Using Quantum ESPRESSO 7.5 with PBEsol, we search for the biaxial strain in the (100) plane at which the band gap of ZnCd2Te2Se (Imm2) equals 0.40 eV, allowing 0.02 eV. Runs can be performed at 0, +1, +2 and +3 %, but not at any intermediate setting.

The first calculation, at 0 %, yields 0.51 eV. The first run used an end setting of the range and gave a value that is too high, so only settings on one side remain. We therefore continue with +2 %, which gives 0.29 eV.

Drawing a straight line through the latest two points puts the target near +1.0 %. At +1 %, the closest setting, the result is 0.40 eV. This matches the target of 0.40 eV within the tolerance, so the search ends.